Matching a required minimum direct gap within crystals of space group Cm

The task is to find, among 12 crystals of space group Cm, one whose minimum direct gap is 0.316 eV within 0.060 eV. The minimum direct gap comes from LDA calculations in CP2K, run for one candidate at a time.

For each candidate the mean atomic mass is already available, as listed here.

```
candidate	mean atomic mass (u)
In4Se3S	91
Zn7GeO8	41
Si2Ge	43
Ge4SnTe5	105
SiGe7	67
YAl3In2N6	40
Ge2Sb4Te7Se	115
Zn2CdTe2Se	96
YAl2Ga2InP6	49
Al5GaAs2P4	40
Si11Ge	32
Mg3GeO4	26
```

Among crystals of space group Cm, a higher mean atomic mass has mostly gone with a smaller minimum direct gap in earlier results, so the next candidate is chosen accordingly. Starting with Si2Ge, the calculated minimum direct gap is 0.964 eV. To bring the value down, the next candidate has a higher mean atomic mass: SiGe7 (67 u). The result is 0.408 eV. The result is above the target, so I moved to a crystal with a higher mean atomic mass, namely In4Se3S at 91 u. It gives 0.329 eV. This is close enough to 0.316 eV, and the search ends here after three runs.